Among 11 crystals that contain tungsten, a crystal with a minimum direct gap of 1.515 eV is sought, with a tolerance of 0.030 eV. Each candidate is calculated in turn, using PBEsol in GPAW. The geometries used here come from an earlier relaxation with PBE+D3(BJ).

The mean atomic mass of each candidate is already known and listed below.

| candidate | structure | mean atomic mass (u) |
|---|---|---|
| WMoSe4 | P-3m1 | 99.3 |
| WMoS4 | P-6m2 | 68.0 |
| W2TeSe3 | Pmn2_1 | 122.0 |
| WMoSeS3 | P3m1 | 75.8 |
| W2SeS3 | Cm | 90.5 |
| WMoSe4 | Pmma | 99.3 |
| W3MoSe4S4 | P-6m2 | 91.0 |
| Cu2WSe2S2 | Fmm2 | 76.1 |
| W3MoTe4Se4 | Pmm2 | 122.8 |
| W4Se7S | Cm | 110.0 |
| WMoTe4 | Cm | 131.7 |

Within crystals that contain tungsten, earlier results show a trend. Those whose mean atomic mass is higher mostly have a minimum direct gap that is smaller. This trend guides which candidate is taken next.

The first calculation is for W3MoSe4S4. It yields a minimum direct gap of 0.688 eV. Since the result is too low, WMoS4 is chosen next for its lower mean atomic mass of 68.0 u. It yields 1.530 eV. With this result, the target of 1.515 eV is met within the tolerance. The crystal sought has thus been found.